## Target ionisation energy for GeO2 (rutile) through adjustment of the thickness of a film with (100) faces

We want to find the thickness of a film with (100) faces at which GeO2 (rutile) has an ionisation energy of 8.40 eV, give or take 0.01 eV. The runs use LDA in SIESTA 5.4.2. The crystal structures had been relaxed with PBEsol before these calculations. For this question the available settings are 4.4, 8.9, 13.3 and 17.7 Å. Intermediate values cannot be run.

Our starting point is 13.3 Å, which gives 8.43 eV. The value is above the target. With only one point we cannot tell the direction, so we try 8.9 Å next and get 8.54 eV.

The direction was wrong. Going to the other side, to 17.7 Å, gives 8.40 eV. The result lies within the tolerance, which completes the search after three runs.

The table below lists all of the runs described above, in the order in which they were made.

\begin{tabular}{lr}
\hline
thickness (Å) & ionisation energy (eV) \\
\hline
13.3 & 8.43 \\
8.9 & 8.54 \\
17.7 & 8.40 \\
\hline
\end{tabular}